Sought is the share of N replaced by P that brings the volume per atom of YAl3N4 (Cm) to 23.43 Å³, to within 0.50 Å³, as calculated with vdW-DF-C09 in SIESTA. The setting must be one of 0, 25, 50, 75 and 100 %, as no other runs are possible.

To begin, 50 % is tried, giving 16.48 Å³. One run cannot tell which way raises the value, so the next is at 0 %. It gives 12.33 Å³. Turning around after the wrong step, the run at 75 % gives 19.68 Å³. The value moved toward the target without reaching it. Going further, to 100 %, gives 23.12 Å³. Here the result meets the target of 23.43 Å³ within the tolerance, and the search is finished.